Screening crystals that contain chlorine for a target longitudinal speed of sound

Among 8 crystals that contain chlorine, one with a longitudinal speed of sound of 5.1 km/s, within 0.1 km/s, is sought. Calculations with r2SCAN in GPAW are run one candidate at a time.

For each candidate, the known mean atomic mass is shown in the table.

| candidate | mean atomic mass (u) |
|---|---|
| CuCl (zinc blende) | 49.5 |
| Rb2PtCl6 (Fm-3m) | 64.3 |
| CsHgCl3 (cubic perovskite) | 88.0 |
| CsPbCl3 (cubic perovskite) | 89.3 |
| BaCl2 (fluorite) | 69.4 |
| Li4BrCl3 (Pm-3m) | 26.8 |
| Cs2NaInCl6 (Fm-3m) | 61.6 |
| Rb2PbCl6 (Fm-3m) | 65.6 |

Among crystals that contain chlorine, a higher mean atomic mass mostly goes with a lower longitudinal speed of sound. This follows from earlier results and guides the search. For CsPbCl3, the first candidate, the calculated longitudinal speed of sound is 3.1 km/s. This is under the target. Next is CuCl, with a lower mean atomic mass of 49.5 u. The result is 4.0 km/s. Too low. A crystal with a lower mean atomic mass is next. Li4BrCl3 has 26.8 u and gives 5.1 km/s. The result is close enough to the target of 5.1 km/s. This crystal is the answer, found after three runs.